The task is to find which of 11 crystals of space group R3m that contain nitrogen has a band gap of 3.61 eV, within 0.10 eV. The band gap is calculated for one candidate at a time with r2SCAN+rVV10 in VASP 6.6.1. The relaxation of the structures was carried out with PBEsol, before the calculations reported here. The following table gives the known mean atomic mass of each candidate.

```
candidate,mean atomic mass (u)
Zr2TaNb2N5,62
HfTiCN,63
Y2ScAlN4,38
VWCN,65
HfTiN2,64
Ga3In2N5,51
ScBN2,21
HfNb4C2N3,62
GaAlN2,31
Al3B2N5,17
Li2Mg2PN,18
```

For crystals of space group R3m that contain nitrogen, earlier results suggest that the band gap is mostly smaller when the mean atomic mass is higher. The choice of candidates follows this trend.

We start with VWCN, which gives 0.00 eV. That is too low, so the next candidate has a lower mean atomic mass: Al3B2N5, with 17 u. It gives 3.58 eV. This crystal therefore meets the target of 3.61 eV, and the search is complete after two runs.